Setting the lattice parameter a of BeSe (NiAs type) by variation of pressure

For BeSe (NiAs type), the pressure is varied until the lattice parameter a comes to 3.4307 Å within 0.0040 Å. Method: PET-OMat-S+D3(BJ), program: UPET 0.3.1. Runs are possible only at the following settings: 0, 2, 4, 6 and 8 GPa.

A first run at 8 GPa gives 3.3889 Å.

The value so far is too low. Since pressure usually shortens the lattice parameters, the next setting was taken on the side this indicates: 4 GPa, which gave 3.4310 Å.

This is within the tolerance, and the search ends.